## Adjustment of the distance to the site's neighbours of InAg3 (P-6m2) through the share of Ag replaced by Au

The question addressed here is which share of Ag replaced by Au yields a distance to the site's neighbours of 3.0186 Å for InAg3 (P-6m2), within 0.0004 Å. It is answered by PBE calculations in VASP 6.6.1. The settings accessible to the calculations are restricted to 0, 3.7, 8.33 and 16.67 %.

Starting at 16.67 %, the calculation yields 3.0156 Å. With the first run placed at the extreme setting and its value too low, all remaining candidates lay on one side. Of these, 8.33 % was calculated next and yielded 3.0161 Å. Although the last step was in the correct direction, it was too small. A run at 3.7 %, further along, yields 3.0186 Å. The target value, 3.0186 Å, is thus reached within the tolerance, and the search was stopped.